Matching a wanted band gap within crystals of two elements

The task is to find a band gap of 2.8 eV, within 0.3 eV, among 8 crystals of two elements. Candidates are calculated one at a time using DD-RSH-CAM in the unnamed plane-wave code. Before these calculations, all structures were relaxed with a different method, HSE06.

The mean atomic masses of the candidates, known in advance, are:

| candidate | mean atomic mass (u) |
|---|---|
| SnSe2 (I-42d) | 92 |
| GeSe2 (P3_121) | 77 |
| ZrO2 (C2/m) | 41 |
| CdS (rock salt) | 72 |
| GeO2 (P3_121) | 35 |
| PbS (rock salt) | 120 |
| SnO2 (C2/m) | 50 |
| SiO2 (C222_1) | 20 |

Earlier results for crystals of two elements show that those with a higher mean atomic mass mostly have a smaller band gap. This guides the choice of candidates.

We begin with SiO2, which gives 11.0 eV. The result exceeds the target. We move to a higher mean atomic mass and take SnSe2 (92 u), which yields 2.7 eV. The result is close enough to 2.8 eV, and this crystal completes the search.